Candidates for a given elastic constant C11 among crystals that contain iodine

Among 10 crystals that contain iodine, a crystal with an elastic constant C11 of 41.8 GPa, within 1.0 GPa, is sought. Candidates are calculated one after the other with PBEsol in GPAW. For each candidate, the formation energy has been determined in earlier calculations. These values are collected in the table below.

```json
[
  {"candidate": "InTlI2", "structure": "P4/mmm", "formation energy (eV/atom)": -0.6262},
  {"candidate": "KI", "structure": "rock salt", "formation energy (eV/atom)": -1.6429},
  {"candidate": "CsSr2AsI2", "structure": "P-6m2", "formation energy (eV/atom)": -1.4770},
  {"candidate": "BaNa2IN", "structure": "P4/mmm", "formation energy (eV/atom)": -0.6205},
  {"candidate": "Cd2PI", "structure": "R3m", "formation energy (eV/atom)": -0.2673},
  {"candidate": "TlPbI3", "structure": "cubic perovskite", "formation energy (eV/atom)": -0.6316},
  {"candidate": "CsCdI3", "structure": "cubic perovskite", "formation energy (eV/atom)": -1.1335},
  {"candidate": "Cs2Mg2I3Br3", "structure": "P-6m2", "formation energy (eV/atom)": -1.6453},
  {"candidate": "CuAgI2", "structure": "P3m1", "formation energy (eV/atom)": -0.2959},
  {"candidate": "AgAuI2", "structure": "R3m", "formation energy (eV/atom)": -0.1896}
]
```

In choosing candidates, use is made of earlier results for crystals that contain iodine, in which a higher elastic constant C11 was mostly found where the formation energy was higher.

A first calculation was made for AgAuI2, giving 52.0 GPa. The last result lies above the target, which points to a crystal with a lower formation energy. TlPbI3, at −0.6316 eV/atom, produces 46.5 GPa. A straight line through the last two results puts the target at a formation energy of about −1.0093 eV/atom. Of the remaining candidates, CsCdI3 comes nearest (−1.1335 eV/atom), and it gave 41.6 GPa. This is the crystal that was looked for, and no further candidates are examined. In total, three runs were required.